# Controlling the Fermi velocity of FeNi (P4/mmm) with the biaxial strain in the (001) plane

We want to find the biaxial strain in the (001) plane at which the Fermi velocity of FeNi (P4/mmm) reaches 5.445 ×10⁵ m/s, within 0.040 ×10⁵ m/s. To answer this, we run r2SCAN calculations in VASP. Before these calculations, the structures were relaxed with a different method, PBEsol. For this question, results are available only for -2, -1, 0, +1 and +2 %.

A first run at 0 % gives a value of 5.233 ×10⁵ m/s. This is too low, and a single run does not tell us which way to go, so we make a second run at +1 %. It gives 5.012 ×10⁵ m/s.

A straight line through the last two runs reaches the target at about -1.0 %. The nearest setting available is -1 %, which gives 5.439 ×10⁵ m/s. The result is within the tolerance of the target value, so no further runs are needed. In total the search took three runs.